## Solving for biaxial strain in the (10-10) plane at a prescribed Fermi velocity of TaWC2 (R-3m)

We seek the biaxial strain in the (10-10) plane that brings the Fermi velocity of TaWC2 (R-3m) to 7.21 ×10⁵ m/s, within 0.01 ×10⁵ m/s, using PBE calculations in VASP 6.6.1. Given: calculations can be carried out at -4.5, -3, -1.5 and 0 % and at no intermediate or further setting.

At 0 %, the first run gives 7.25 ×10⁵ m/s. Since the first run already sat at an end of the range and came out too high, every remaining candidate lies on one side of it. Next: -1.5 %. Result: 7.21 ×10⁵ m/s. That meets the target of 7.21 ×10⁵ m/s within the tolerance, so no further run is needed.